Among 10 crystals of space group R3m, we search for one with a mean nearest-neighbour distance of 2.4772 Å within 0.0300 Å, calculating each candidate separately with PBE in VASP 6.6.1. For every candidate, the mean atomic mass is known in advance:

| candidate | mean atomic mass (u) |
|---|---|
| Cr3PO7 | 27 |
| Al2In3As4P | 73 |
| Al2SbP | 52 |
| Ga4As3N | 65 |
| LiFeO2 | 24 |
| MnCdSe2 | 81 |
| ZnCd2Hg2Te5 | 133 |
| ZnGa2O4 | 38 |
| KNbO3 | 36 |
| Zr2Rh2BiSb | 120 |

For crystals of space group R3m, a higher mean atomic mass mostly goes with a larger mean nearest-neighbour distance, as earlier results show. We use this to choose.

1. To start, we take Cr3PO7, which gives 1.7331 Å.
2. As the value falls short of the target, the next candidate should have a higher mean atomic mass. This is Zr2Rh2BiSb, at 120 u, which gives 2.7302 Å.
3. To bring the value down, MnCdSe2 is calculated (mean atomic mass 81 u, lower): 2.5809 Å.
4. Next, a linear estimate gives a mean atomic mass of about 54 u, and Al2SbP, with 52 u, is the closest candidate left. It gives 2.4680 Å.

That result matches the target of 2.4772 Å, and the search stops after four runs.